Search for the pressure that gives Cd4SeS3 (Cm) the wanted volume per atom

Here the question is at what pressure the volume per atom of Cd4SeS3 (Cm) comes to 24.690 Å³ within 0.100 Å³, and it is answered by Stillinger-Weber calculations run in LAMMPS. At 0, 2, 4 and 6 GPa, and at no other setting, runs could be performed.

Starting at 0 GPa, the calculation yields 25.526 Å³. Given that pressure lowers the volume per atom, and that the value so far is too high, the next setting is 2 GPa. It gives 24.709 Å³. At 2 GPa, the value of 24.709 Å³ agrees with 24.690 Å³ within the tolerance.